Pressure as a control on the mean nearest-neighbour distance of ScInN2 (R-3m)

Using PBEsol in VASP 6.6.1, we searched for the pressure giving a mean nearest-neighbour distance of 2.256 Å for ScInN2 (R-3m), to within 0.001 Å. The available runs covered 0, 2, 4 and 6 GPa and no other settings.

The first run, at 6 GPa, gave 2.242 Å. The value was too low. Since pressure usually brings the atoms closer together, the next run used 4 GPa, which gave 2.249 Å.

A linear estimate from the last two runs put the target near 2.0 GPa, so we ran at 2 GPa, the closest setting available. It gave 2.256 Å. It was within the tolerance, so the search stopped there.